The question was at which biaxial strain in the (001) plane the in-plane stress of MnFe3Ni12 (P4/mmm) reached 3.9 GPa, within 0.4 GPa. We answered it with MEAM calculations in LAMMPS. We could run the calculations at -1.6, -0.8, +0.8 and +1.6 % and at no other settings.

A first run at −1.6 % came out at −4.6 GPa.

So far the result was too low. It is known that more stretching needs more tensile stress. That pointed to +0.8 % as the next setting. The run gave 2.1 GPa.

A linear estimate put the target at about +1.44 %. The next run used +1.6 %, the nearest setting. Result: 4.0 GPa.

That fell within the tolerance. No further run was needed.